## Which of the crystals of space group C2 that contain oxygen has the wanted volume per atom

Among 11 crystals of space group C2 that contain oxygen, which one has a volume per atom of 12.9 Å³, within 0.5 Å³? PBE calculations in VASP 6.6.1 are run for one candidate at a time.

For every candidate, the mean atomic mass is already known. It is listed below.

| candidate | mean atomic mass (u) |
|---|---|
| Cs2BiSbO4 | 82.57 |
| Si2CO6 | 18.24 |
| TaNbAg2O6 | 58.56 |
| Zr2HfTiSi4O16 | 32.38 |
| RbNaBi2O4 | 73.80 |
| LiScN2O7 | 17.45 |
| Li4ZrHfO6 | 32.79 |
| Si3GeO8 | 23.74 |
| Ca2WMoO8 | 40.66 |
| SrHfAl6O12 | 31.00 |
| Li2HfMoO6 | 38.43 |

Among crystals of space group C2 that contain oxygen, those with a higher mean atomic mass mostly have a larger volume per atom. The search uses this.

First candidate: TaNbAg2O6, with 16.7 Å³. Above the target. A lower mean atomic mass is needed, so Ca2WMoO8 comes next, with 40.66 u. Its result is 14.3 Å³. By a straight line through the two latest results, the target lies near a mean atomic mass of 30.22 u. SrHfAl6O12 is closest among the rest, at 31.00 u, and gives 12.7 Å³. This is the one that was looked for, with the target of 12.9 Å³ met.